The task is to find a share of As replaced by Sb for AlTlAsP (P3m1). At that share of As replaced by Sb, the density should be 5.607 g/cm³, within 0.007 g/cm³. Calculations with PET-MAD-S 1.6 in UPET answer this. The settings at which a calculation may be performed are restricted to 0, 25, 50, 75 and 100 %.

Start at 75 %. The result is 5.659 g/cm³.

The value is above the target. The direction is not yet known. A second run at 50 % gives 5.628 g/cm³.

The last two runs give a straight line. That line hits the target at roughly 33 %. So the next run is at 25 %. It yields 5.594 g/cm³.

Result: no setting fits. The neighbours 25 % and 50 % straddle the target of 5.607 g/cm³. Both miss it by more than the tolerance. The closer value is 5.594 g/cm³, for 25 %. A straight line between the two results reaches the target at about 35 %.